The question for TaVSe5 (I4mm) is which pressure puts its density of states near the Fermi level at 0.597 states/eV per atom, allowing 0.004 states/eV per atom either way. We find out with r2SCAN calculations in the unnamed code. The calculations start from structures that had already been relaxed with PBEsol. Only the settings 0, 1.5, 3, 4.5 and 6 GPa were available for the calculations.

We start at 0 GPa, which gives 0.623 states/eV per atom. With the first run at an extreme setting and its value too high, every remaining setting lies on one side of it. Of these, we take 3 GPa next, and it gives 0.579 states/eV per atom. A straight line through the last two runs reaches the target at about 1.8 GPa. The nearest available setting is 1.5 GPa, which gives 0.599 states/eV per atom. That is close enough to the target of 0.597 states/eV per atom, and the search stops after three runs.